The aim of this search is the strain along [110] under uniaxial stress that brings the volume per atom of GaN (zinc blende) to 11.584 Å³ within 0.008 Å³. All runs use LDA in GPAW. My runs are restricted to -1.6, -0.8, 0, +0.8 and +1.6 %.

At 0 % I get 11.505 Å³.

The value so far was too low. Since stretching a crystal usually gives it more volume, I moved to +0.8 %, on the side this points to, and obtained 11.544 Å³.

From a straight line through the two most recent points, the target should be near +1.62 %. Running at +1.6 %, the closest available setting, gives 11.582 Å³.

Since this is within the tolerance, no further runs were needed.